For MoSeS (P-6m2), the biaxial strain in the (0001) plane is sought at which the volume per atom comes to 18.4 Å³ within 0.1 Å³. The runs use PBE+D3(BJ) in GPAW. Calculations are available only at the following settings: 0, +1, +2 and +3 %.

The first run, at +1 %, gives 18.7 Å³.

The result is too high, and because stretching a crystal usually gives it more volume, the next setting is 0 %. It yields 18.4 Å³.

This is within the tolerance, which ends the search after two runs.